Which of these 9 crystals of space group P2/m that contain sulfur has a mean nearest-neighbour distance of 2.487 Å, within 0.010 Å? I calculated the mean nearest-neighbour distance one candidate at a time with optB88-vdW in SIESTA 5.4.2. The candidates, with their mean atomic mass, which is known already:

```
candidate   mean atomic mass (u)
PtSnS4                        74
TiSeS                         53
TiSnS4                        49
ZrHfS4                        66
Bi2SeS2                      112
Bi4TeSe2S3                   122
HfSeS                         97
TiSnSe2S2                     65
Zr2HfTaS8                     67
```

For crystals of space group P2/m that contain sulfur, previous results show the mean nearest-neighbour distance is mostly larger where the mean atomic mass is higher. We use this to pick the next candidate.

Starting with Bi4TeSe2S3, the calculated mean nearest-neighbour distance is 2.883 Å.

That's too high, so next is a crystal with a lower mean atomic mass: TiSeS, at 53 u. It gives 2.484 Å.

This result fits, so this crystal is the answer and the search ends.